ZnS (P6_3mc): finding the biaxial strain in the (0001) plane that gives the wanted density

The question here is which biaxial strain in the (0001) plane brings the density of ZnS (P6_3mc) to 3.971 g/cm³, within 0.008 g/cm³. I ran r2SCAN in VASP to find it. The available runs cover 0, +1, +2 and +3 % and nothing in between.

Starting at +2 %, I obtain 4.024 g/cm³. At this point the value was too high, and it is known that stretching a crystal usually lowers its density. Following that, I tried +3 %, which gave 3.972 g/cm³. This result meets the target within the tolerance, and two runs were enough.